### Finding the pressure that gives AlBN2 (P3m1) a desired maximum zone-centre phonon frequency without LO shift

This section seeks the pressure at which AlBN2 (P3m1) attains a maximum zone-centre phonon frequency without LO shift of 1147 cm⁻¹, to within 4 cm⁻¹, using PBE as implemented in VASP 6.6.1. Calculations are available only at 0, 5, 10 and 20 GPa, so the answer can be given only in terms of these settings.

The first setting tried is 0 GPa, which gives 1125 cm⁻¹. With the first run at one end of the range producing a value that was too low, only settings lying on one side were left to examine. Of these, 5 GPa came next, and the result was 1144 cm⁻¹. The target is met at 5 GPa, where the value comes to 1144 cm⁻¹, and two runs were needed in all.